Finding a crystal with a given electron affinity among films with (001) faces that contain oxygen

The task is to pick, from 10 films with (001) faces that contain oxygen, one with an electron affinity of 4.373 eV, allowing 0.070 eV either way. The electron affinity of each candidate is calculated with PBE in VASP 6.6.1, one at a time. The following table gives, for each candidate, the mean nearest-neighbour distance found in earlier calculations.

```
candidate     crystal structure    film  mean nearest-neighbour distance (Å)
LaLuO3(001)                Pnma   5.8 Å                               2.1745
HfO2(001)                rutile  14.6 Å                               2.0235
BaWO4(001)               I4_1/a   6.5 Å                               1.9582
NaTaO3(001)                Pnma  11.1 Å                               2.0069
MgGeO3(001)                C2/c   5.1 Å                               1.7999
CaO(001)              rock salt  19.4 Å                               2.3949
CaWO4(001)               I4_1/a   5.8 Å                               1.8920
SiO2(001)                rutile   8.1 Å                               1.7046
SrCuO2(001)                Cmcm   4.0 Å                               1.9998
Na4IrO4(001)               I4/m   4.8 Å                               2.0897
```

A useful guide here comes from earlier results for films with (001) faces that contain oxygen. In these, a larger mean nearest-neighbour distance is mostly found together with a smaller electron affinity, and we chose candidates accordingly. We start with MgGeO3(001). Its electron affinity is 3.675 eV. Since we are below the target, we look for a smaller mean nearest-neighbour distance. For SiO2(001) it is 1.7046 Å, and the result is 4.410 eV. This crystal fulfils the target of 4.373 eV. It is the one we were looking for, found after two runs.